Which of 11 point defects in crystals that contain arsenic has a change in volume per atom of 1.4 %, within 0.1 %? We calculate the change in volume per atom for one candidate at a time, with r2SCAN in the unnamed code. The table below shows the distance to the site's neighbours for each candidate, taken from earlier calculations.

| candidate | crystal structure | defect | mean distance to neighbours (Å) |
|---|---|---|---|
| Ga2AsP | Cm | Sn-doped, +2% biaxial strain in the (010) plane, cell of 32 atoms | 2.6066 |
| GaAs | zinc blende | Na-doped, cell of 32 atoms | 2.6830 |
| Ga2In5As7 | R3m | Ge-doped, cell of 42 atoms | 2.5689 |
| Ga6Sb3As2P | Cm | Sn-doped, cell of 24 atoms | 2.5974 |
| Cd3As2 | P4_2/nmc | S-doped, cell of 40 atoms | 2.8502 |
| AlAs | zinc blende | Ni-doped, cell of 32 atoms | 2.3744 |
| Al3AsN2 | I-4m2 | 20% Se, −0.75% biaxial strain in the (001) plane | 2.3917 |
| Cu3AsS4 | I-42m | Si-doped, cell of 32 atoms | 2.1549 |
| GaAlAs2 | P3m1 | Cd-doped, cell of 48 atoms | 2.5855 |
| GaIn2AsP2 | Cm | Pb-doped, cell of 36 atoms | 2.7221 |
| Ga2In2AsN3 | R3m | Mg-doped, cell of 32 atoms | 2.1096 |

We draw on earlier results for point defects in crystals that contain arsenic. In these, a larger distance to the site's neighbours mostly means a larger change in volume per atom. That steers the choice. The search begins with Al3AsN2 with 20% Se, at a change in volume per atom of 0.7 %. We need a higher value, so we move to a larger distance to the site's neighbours. Ge-doped Ga2In5As7 has 2.5689 Å and gives 0.7 %. Too low. Pb-doped GaIn2AsP2 has a larger distance to the site's neighbours, 2.7221 Å. Its result is 1.4 %. This is the crystal we are looking for, so the search ends.